My question here is simple: what biaxial strain in the (100) plane brings the mean nearest-neighbour distance of AlGaInP3 (Cm) to 2.411 Å, give or take 0.001 Å? To find out, I ran PBE calculations in VASP. I could only run the calculations at -0.75, 0, +0.75 and +1.5 %, so the answer has to come from those settings.

My first run, at +1.5 %, gives 2.420 Å. So far the value was too high. It is well established that stretching a crystal usually moves its atoms apart, so the next setting to try was 0 %, and it gave 2.409 Å.

The target lies between the results at 0 % and +1.5 %, so I tried +0.75 %, which lies between them. It gives 2.415 Å. No available setting meets the target of 2.411 Å within the tolerance. It sits between the results for 0 % and +0.75 %, which are neighbours, and the nearer one is 0 % at 2.409 Å. Interpolating linearly between the two puts the target at about +0.25 %.